Among 15 crystals of space group P4/mmm that contain ruthenium, one with a mean nearest-neighbour distance of 2.6925 Å is sought, within 0.0300 Å. The mean nearest-neighbour distance comes from r2SCAN runs in the unnamed plane-wave code, one candidate after the other.

Known mean atomic mass of the candidates:

| candidate | mean atomic mass (u) |
|---|---|
| Ta5RuW4 | 174.1 |
| In2Ru | 110.2 |
| Sr2TiRuO6 | 42.0 |
| Sr2ZrRuO6 | 46.4 |
| Sr2HfRuO6 | 55.1 |
| La2AlRuO6 | 50.2 |
| Al3Rh2Ru | 64.6 |
| Cu2AgRu | 84.0 |
| Ti5Ru4W | 82.7 |
| AlRu2Mo3 | 86.2 |
| Ta2AlRu3 | 115.3 |
| TiAl2Ru3 | 67.5 |
| TaRuPb2O6 | 79.2 |
| Ba2HfRuO6 | 65.0 |
| NbRuMo2 | 96.5 |

For crystals of space group P4/mmm that contain ruthenium, earlier results link a higher mean atomic mass to a larger mean nearest-neighbour distance in most cases, which helps pick the next candidate.

1. Starting with Sr2HfRuO6 gives 2.1572 Å.
2. Too low. Next comes Ta2AlRu3, with a higher mean atomic mass of 115.3 u. Result: 2.6757 Å.

The result lies within the tolerance, so this is the crystal being sought.